The task is to find the pressure at which CoGe (P2_13) has a change in volume per atom of -1.067 %, to within 0.100 %. Calculations with r2SCAN+rVV10, run in VASP, are used for this. Runs can be carried out at 2, 4, 6 and 8 GPa, and at no other setting.

We begin at 8 GPa, which yields -3.866 %.
Since the first run sat at the end of the available range and fell short of the target, the remaining candidates all lie on one side. 6 GPa is taken next and yields -2.996 %.
A straight line through the last two runs reaches the target at about 1.6 GPa. The nearest available setting is 2 GPa, which gives -1.075 %.
Since this value is within the tolerance, no further run is needed. In total, the search took three runs.